For CdAs2 (I4_122), the biaxial strain in the (001) plane is adjusted until the density comes to 5.750 g/cm³, within 0.010 g/cm³. The density is calculated with PBEsol in VASP 6.6.1. Runs are available only at -1, 0, +1 and +2 %.

Starting at 0 %, the calculation gives 5.886 g/cm³.
So far the result is too high. Because stretching a crystal usually lowers its density, the search moved to +2 %. That run gave 5.746 g/cm³.
This is within the tolerance of the target, so the search stops.
An exact value of 5.750 g/cm³ would lie at about +1.94 %, by interpolation between the runs.